### Screening crystals that contain oxygen by effective electron mass

Which of 11 crystals that contain oxygen has an effective electron mass of 0.63 mₑ, within 0.04 mₑ? We calculate the effective electron mass for one candidate at a time with HSE06 in VASP 6.6.1. Previous calculations provide the minimum direct gap of each candidate. The table lists them.

```
candidate                  minimum direct gap (eV)
BaO (NiAs type)                                3.9
La2MgHfO6 (R-3)                                6.5
La2MgGeO6 (R-3)                                6.3
BaSiO3 (cubic perovskite)                      3.3
Na2InH4BrO4 (P4/nmm)                           4.8
BaO2 (I4/mmm)                                  3.8
BaScNbSnO6 (R3m)                               3.3
TiO2 (I4_1/amd)                                4.0
LiScO2 (R-3m)                                  5.4
Li8SiSnO8 (Amm2)                               5.3
SiSnPb2O8 (Immm)                               1.7
```

The search is guided by earlier results for crystals that contain oxygen: where the minimum direct gap is larger, the effective electron mass is mostly larger too. The first candidate is BaO2. Its effective electron mass comes out as 0.56 mₑ. Since the value is below the target, the next choice is TiO2, whose minimum direct gap is larger at 4.0 eV. The result is 0.61 mₑ. With this result the target of 0.63 mₑ is met, and the search among the crystals is complete.